# Finding a wanted volume per atom among crystals of space group R-3c

I have 11 crystals of space group R-3c to choose from and want one with a volume per atom of 19.004 Å³, within 0.300 Å³. The volume per atom is calculated with CHGNet 0.3.0 in the chgnet package, candidate by candidate. The table below gives the mean atomic mass of each candidate, which is known in advance.

| candidate | mean atomic mass (u) |
|---|---|
| FeBO3 | 22.9 |
| GaBO3 | 25.7 |
| ZnCO3 | 25.1 |
| LiNO3 | 13.8 |
| Al2S3 | 30.0 |
| Ga2S3 | 47.1 |
| TiBO3 | 21.3 |
| InBO3 | 34.7 |
| Ga2O3 | 37.5 |
| CoCO3 | 23.8 |
| AlBO3 | 17.2 |

Earlier results for crystals of space group R-3c show that those with a higher mean atomic mass mostly have a larger volume per atom. I use this to guide my choice.

I begin the search with CoCO3 and obtain a volume per atom of 9.710 Å³. Since the value is too low, I choose a crystal with a higher mean atomic mass, namely Ga2S3 at 47.1 u. Its result is 19.182 Å³. So this is the crystal the search was after, and I stop here.